The biaxial strain in the (0001) plane at which the density of ScInN2 (R3m) reaches 5.48 g/cm³, within 0.01 g/cm³, is determined from LDA calculations performed with CP2K 2026.2. Calculations were restricted to -1.6, -0.8, 0, +0.8 and +1.6 %.

An initial run at 0 % yields 5.37 g/cm³. Because stretching a crystal usually lowers its density and the current value was too low, −1.6 % was chosen for the next run, giving 5.48 g/cm³. The target of 5.48 g/cm³ is thus met within the tolerance, and no further runs were required.